Target: a minimum direct gap of 1.73 eV for GaAlN2 (P4/mmm), within 0.03 eV. The biaxial strain in the (001) plane is varied in WC runs with Quantum ESPRESSO. Runs are possible only at -1.6, -0.8, 0, +0.8 and +1.6 %.

A first run at -1.6 % yields 2.27 eV. Because the first run already sits at the end of the available range and its result is too high, the search continues on the one remaining side with 0 %, which yields 2.09 eV. The last step moved toward the target but fell short, so the next run is at +0.8 %, further on. It gives 1.89 eV. From the last two runs, a straight line points to about +1.44 %. Running at the nearest setting, +1.6 %, gives 1.71 eV. That is close enough to the target of 1.73 eV, and the search stops after four runs.